Calculations with r2SCAN, carried out in VASP, are used to find the biaxial strain in the (0001) plane at which Co4Si3Ge (R3) has a volume per atom of 10.99 Å³, to within 0.01 Å³. At settings other than -1, -0.5, 0, +0.5 and +1 %, no runs could be done.

Starting at 0 %, one obtains 10.89 Å³. The current result is too low, and stretching a crystal usually gives it more volume. This fixes the side on which the next setting is chosen. At +0.5 % the calculation gives 10.95 Å³. A linear estimate from the last two results places the target near +0.83 %. The run is made at +1 %, the closest available setting, and yields 11.02 Å³. Between the adjacent settings +0.5 % and +1 % the result passes the target of 10.99 Å³ without either value lying within the tolerance. The nearest result is that of +1 %, 11.02 Å³. Interpolating linearly, the target would be reached at about +0.79 %.